## On the maximum zone-centre phonon frequency without LO shift of crystals that contain antimony and the search for a target value

A crystal with a maximum zone-centre phonon frequency without LO shift of 416.99 cm⁻¹ within 9.00 cm⁻¹ is sought among 12 crystals that contain antimony. The calculations, performed one candidate at a time, employ PET-OMAD-S in UPET 0.3.1. Known values of mean atomic mass for the candidates are given below.

```
candidate,structure,mean atomic mass (u)
Al3Ga2Sb4As,Imm2,78.24
Al3SbAs3P,Pm,57.31
NaZnSb,P4/nmm,70.04
Cu4SbAs,P4mm,75.14
InCdSbS,R3m,95.26
AlSb2P3,I-4m2,60.57
ZnSiSb2,I-42d,84.25
ScSb,rock salt,83.36
NaSb3O9,P6/mmm,40.94
In2AuSb2,P2/c,134.03
In4Sb3As,P-4m2,112.44
AlGa2SbP2,I-4m2,58.36
```

For crystals that contain antimony, prior data suggest that the mean atomic mass and the maximum zone-centre phonon frequency without LO shift move in opposite directions: a higher mean atomic mass mostly coincides with a lower maximum zone-centre phonon frequency without LO shift. This relation is used to guide the search. For the first candidate, ZnSiSb2, the calculation yields 336.25 cm⁻¹. With the result too low, Cu4SbAs is selected for its lower mean atomic mass (75.14 u). Its calculated value is 221.24 cm⁻¹. Contrary to the rule of thumb, Cu4SbAs moved the result away from the target. Evidently the mean atomic mass does not account for everything, and the search goes on. With the result too low, NaSb3O9 is selected for its lower mean atomic mass (40.94 u). Its calculated value is 779.93 cm⁻¹. A linear estimate places the target at a mean atomic mass of about 63.16 u. Among the candidates still available, AlSb2P3 (60.57 u) lies nearest and returns 416.37 cm⁻¹. With this result, the desired crystal has been found after four runs in total.